Calculations with PBE+D3 in PySCF, carried out for one candidate at a time, are used to find which of 8 crystals of three elements has an effective electron mass of 0.14 mₑ within 0.01 mₑ. Before these calculations, the structures had been relaxed using PBEsol. Earlier calculations give the band gap of each candidate, as listed in the following table.

| candidate | structure | band gap (eV) |
|---|---|---|
| CsPbI3 | cubic perovskite | 1.201 |
| LiInS2 | R3m | 1.769 |
| GaIn3P4 | P-43m | 0.820 |
| CsPbBr3 | cubic perovskite | 1.670 |
| CsPbCl3 | cubic perovskite | 1.865 |
| Al2SbAs | P-4m2 | 0.811 |
| Cs3KBr4 | Pm-3m | 4.390 |
| K4I3Cl | Im-3m | 3.639 |

Among crystals of three elements, a larger band gap has in earlier results mostly gone together with a larger effective electron mass, and the selection follows this relation.

The search begins with LiInS2, whose effective electron mass comes out as 0.38 mₑ.

The value lies above the target. The search therefore moves to Al2SbAs, with a smaller band gap of 0.811 eV, and obtains 0.15 mₑ.

With its result inside the tolerance, this crystal is the one sought, and no further candidates are examined.